One candidate at a time, calculations with r2SCAN+D3(BJ)-ATM in the unnamed code determine the density of states near the Fermi level until one of 9 films with (110) faces gives 0.27 states/eV per atom within 0.03 states/eV per atom. Earlier calculations give the mean nearest-neighbour distance of each candidate, as the following table lists.

| candidate | crystal structure | film | mean nearest-neighbour distance (Å) |
|---|---|---|---|
| VO2(110) | P4_2/mnm | 12.8 Å | 1.83 |
| TiAl2Ag(110) | P4/mmm | 8.1 Å | 2.76 |
| TiWSi2Ge2(110) | F222 | 8.2 Å | 2.51 |
| ZrTiC2(110) | P4/mmm | 6.8 Å | 2.20 |
| Sc5As4Se(110) | I4/m | 18.1 Å | 2.64 |
| PdPt2(110) | I4/mmm | 7.8 Å | 2.72 |
| IrO2(110) | Pa-3 | 6.9 Å | 1.93 |
| HfTaNbC3(110) | I4mm | 9.0 Å | 2.16 |
| Mo(110) | bcc | 6.6 Å | 2.66 |

The search relies on a trend from earlier results for films with (110) faces: where the mean nearest-neighbour distance is larger, the density of states near the Fermi level is mostly higher as well. The search starts with IrO2(110), whose density of states near the Fermi level comes out at 0.61 states/eV per atom. Too high. A candidate with a smaller mean nearest-neighbour distance follows, namely VO2(110) at 1.83 Å, and yields 0.29 states/eV per atom. This crystal meets the target of 0.27 states/eV per atom, so no further candidate follows.